Sought here is the strain along [11-20] under uniaxial stress at which WS2 (P6_3/mmc) attains a density of 7.403 g/cm³, within 0.005 g/cm³, as calculated with rVV10 in VASP. Calculations can only be run at -2.25, -1.5, -0.75 and 0 %.

Starting at -2.25 %, the calculation yields 7.474 g/cm³.
So far the value is too high. Since stretching a crystal usually lowers its density, the next setting lies on the side that corrects this, and -0.75 % gives 7.404 g/cm³.
The target of 7.403 g/cm³ is met within the tolerance, and no further runs are needed.